**Tuning the electron affinity of SiGe (zinc blende) by thickness of a hydrogen-capped film with (110) faces**

Target: an electron affinity of 2.7 eV for SiGe (zinc blende), within 0.1 eV. Setting varied: thickness of a hydrogen-capped film with (110) faces. Method: r2SCAN+rVV10 in VASP. Before these calculations, all structures had been relaxed with r2SCAN. Only the settings 3.9, 5.9, 7.9 and 9.8 Å can be used here, so any value in between has to be judged from these runs.

We start at 5.9 Å. This gives 3.1 eV. The value is above the target. With only one point we cannot tell the direction, so we try 7.9 Å, which gives 3.3 eV. The last step went the wrong way, so the next run is at 3.9 Å, on the other side. It gives 2.7 eV. This falls inside the tolerance, so no further runs are needed. In total the search took three runs.